We sought the share of Mo replaced by W at which the lattice parameter a of Mo3SeS5 (single layer) reaches 5.477 Å to within 0.001 Å, using PBEsol calculations in GPAW. Runs are available at 0, 33.3, 66.7 and 100 % and at no other settings.

The first calculation, at 100 %, gave 5.481 Å.

An extreme setting was used for the first run, and its value exceeded the target. The remaining candidates therefore all lay to one side of it. Moving to 33.3 % gave 5.477 Å. With this value inside the tolerance, the search was concluded.